Search over the biaxial strain in the (0001) plane for WMoTe2Se2 (P3m1), target effective hole mass 1.141 mₑ, tolerance 0.008 mₑ. Method PBE+D3(BJ), program VASP. The calculations can be done at -1.5, -1, -0.5 and 0 % and at no other settings.

First run at -1.5 %: 1.198 mₑ.

The starting setting was the end of the available range, and its value was too high. The search can move in one direction only. Next: -1 %, giving 1.145 mₑ. That meets the target 1.141 mₑ within tolerance. Search stopped after two runs.